# A wanted in-plane stress for AlP (zinc blende): finding the right biaxial strain in the (111) plane

In this example, the biaxial strain in the (111) plane is sought at which the in-plane stress of AlP (zinc blende) reaches -1.5 GPa, within 0.3 GPa. The question is answered by calculations with PBE in VASP 6.6.1. It should be kept in mind that runs are possible at -1.6, -0.8, +0.8 and +1.6 % and at no other settings.

To begin with, a calculation is made at +1.6 %. It gives 2.8 GPa.

The result obtained so far is too high. This can be corrected by using the fact that more stretching needs more tensile stress. On that basis -0.8 % is chosen, giving -1.5 GPa. The required accuracy has been reached, and the search is finished with two runs.